Which of 11 crystals that contain nitrogen has an elastic constant C44 of 13.61 GPa, within 3.00 GPa? The elastic constant C44 is calculated for one candidate at a time with SevenNet-0+D3(BJ) in SevenNet 0.13.0. Earlier calculations provide the mean nearest-neighbour distance for every candidate, as given in the following table.

```
candidate      structure  mean nearest-neighbour distance (Å)
Hf5SiN8            F-43m                                 1.99
NbSbN2Cl2            R3m                                 2.32
Y6ScInN8            R-3m                                 2.39
ScGa6InN8           R-3m                                 2.14
YSc3Al4In4N12       P3m1                                 2.17
Ti5SiN8            F-43m                                 1.90
SiGe5N8            F-43m                                 1.89
ScAlInN3            P3m1                                 2.17
Ca2NF              P-3m1                                 2.44
Ca2HN              P-3m1                                 2.46
Ca2NCl             P-3m1                                 2.56
```

Earlier results for crystals that contain nitrogen show that those with a larger mean nearest-neighbour distance mostly have a lower elastic constant C44. This relation guides the choice of the next candidate.

For the first candidate, Hf5SiN8, the elastic constant C44 comes out as 86.37 GPa.

Being too high, the last result points to a larger mean nearest-neighbour distance. NbSbN2Cl2, with 2.32 Å, is calculated next and gives 14.00 GPa.

This candidate satisfies the target within the tolerance, which completes the search after two runs.